We want to find the biaxial strain in the (001) plane at which CaC2 (I4/mmm) has a minimum direct gap of 3.30 eV, within 0.01 eV. The runs are done with mBJ, using VASP 6.6.1. Before these calculations, the structures had been relaxed with a different method, PBEsol. The calculations are limited to a fixed set of settings, namely 0, +1.5, +3 and +4.5 %, and no values in between are available.

The first run, at 0 %, gives 3.25 eV.

The first run used a setting at one end of the available range, and its value came out too low. Only settings on one side remain, so the next run uses +1.5 %. It gives 3.30 eV.

That meets the tolerance, and we can stop after two runs.